**Screening crystals that contain oxygen by mean nearest-neighbour distance**

Among 14 crystals that contain oxygen, one with a mean nearest-neighbour distance of 2.1680 Å, within 0.0080 Å, was sought. Candidates were calculated one after another with MACE-MPA-0 in MACE. For all candidates, the mean atomic mass was known beforehand:

```
candidate	structure	mean atomic mass (u)
NaLiTa2O6	Cmmm	48.8
NbSnPb2O6	Pmm2	72.2
CuSnO2	P4/nmm	53.6
MgSb2O6	Cmmm	40.4
La3TiAl2O9	P4/mmm	44.2
Zn3CdO4	Cm	46.6
LiClO3	P2_1/m	18.1
SrLaAgTeO6	F-43m	55.8
LaAuO2	P6_3/mmc	92.0
Ba2ZrTiO6	Pmm2	51.0
Hf3N2O3	Cmc2_1	76.4
MoO2	P4_2/mnm	42.6
MgZnO2	I-42d	30.4
SrBiNO2	I4/mcm	68.5
```

The choice of candidates followed a trend seen in earlier results for crystals that contain oxygen: where the mean atomic mass was higher, the mean nearest-neighbour distance was mostly larger as well.

First, MgZnO2 was calculated. Its mean nearest-neighbour distance came out as 1.9911 Å. Too low. A higher mean atomic mass was sought, and CuSnO2, at 53.6 u, gave 2.1130 Å. Linear estimate of the mean atomic mass at the target: about 64.1 u. Nearest remaining candidate: SrBiNO2 (68.5 u). Result: 2.2731 Å. A linear estimate from the last two results placed the target near a mean atomic mass of 58.7 u. The closest candidate left was SrLaAgTeO6, at 55.8 u, which gave 2.1721 Å. The match was found here, after four runs.